The elastic constant C33 was to come to 386.03 GPa, within 8.00 GPa, for one of 13 crystals of space group P3m1 that contain nitrogen. The candidates were calculated singly with MACE-MPA-0+D3(BJ) in MACE 0.3.16.

Each candidate's volume per atom, known from previous calculations, is shown in the table below.

```json
[
  {"candidate": "AlSiCN", "volume per atom (Å³)": 10.358},
  {"candidate": "YScAlN3", "volume per atom (Å³)": 11.250},
  {"candidate": "Al4GaInN6", "volume per atom (Å³)": 11.387},
  {"candidate": "MgGeN2", "volume per atom (Å³)": 12.182},
  {"candidate": "ScAl2InN4", "volume per atom (Å³)": 12.549},
  {"candidate": "AlGa2N3", "volume per atom (Å³)": 11.073},
  {"candidate": "YScInN3", "volume per atom (Å³)": 12.774},
  {"candidate": "GaIn5N6", "volume per atom (Å³)": 15.104},
  {"candidate": "InSiCN", "volume per atom (Å³)": 12.469},
  {"candidate": "ScAlInN3", "volume per atom (Å³)": 10.726},
  {"candidate": "Al2GaIn3N6", "volume per atom (Å³)": 13.164},
  {"candidate": "BaSiN2", "volume per atom (Å³)": 16.541},
  {"candidate": "Ga2BiN3", "volume per atom (Å³)": 13.830}
]
```

Earlier results for crystals of space group P3m1 that contain nitrogen showed that those with a larger volume per atom mostly had a lower elastic constant C33. This guided the choice of candidates. Ga2BiN3 came first and gave an elastic constant C33 of 249.67 GPa. This was too low, so a crystal with a smaller volume per atom came next: AlGa2N3, whose volume per atom was 11.073 Å³. It gave 384.58 GPa. This crystal met the target within the tolerance, so the search ended here.